We determine the strain along [11-20] under uniaxial stress at which ZrN (NiAs type) has a uniaxial stress of 6.2 GPa. The tolerance is 0.7 GPa. Calculations use LDA as implemented in SIESTA. Calculations are available only at -1.5, -0.75, +0.75 and +1.5 %.

At −1.5 %, the first calculation yields −7.0 GPa.
The current result is too low. It is known that more stretching needs more tensile stress. This points to +0.75 %, which yields 3.3 GPa.
The last two runs define a straight line. This line meets the target at about +1.38 %. We use +1.5 %, the nearest available setting, and obtain 6.6 GPa.
This agrees with the target within the tolerance, and the search ends.

The full sequence of runs is summarized below.

```
strain (%)  uniaxial stress (GPa)
−1.5                         −7.0
0.75                          3.3
1.5                           6.6
```